A series of SevenNet-0 calculations in SevenNet was undertaken to establish the biaxial strain in the (001) plane at which the density of Al5Co4Ni (P4/m) lies within 0.008 g/cm³ of 6.193 g/cm³. The runs are restricted to -3.6, -2.4, -1.2 and 0 %, and no other settings are available.

The initial run was made at -1.2 % and produced 6.134 g/cm³.

Because stretching a crystal usually lowers its density, a value that is too low indicates which side of the range to pursue. The run at -2.4 % was chosen on that basis and yields 6.175 g/cm³.

The direction of the last step was correct, but its size was not sufficient. Proceeding further to -3.6 % gave 6.217 g/cm³.

Although the target of 6.193 g/cm³ lies between the results of the neighbouring settings -3.6 % and -2.4 %, neither result is within the tolerance, and the search concludes here. The closest is -2.4 %, with 6.175 g/cm³. A linear estimate between the two results puts the target near -2.9 %.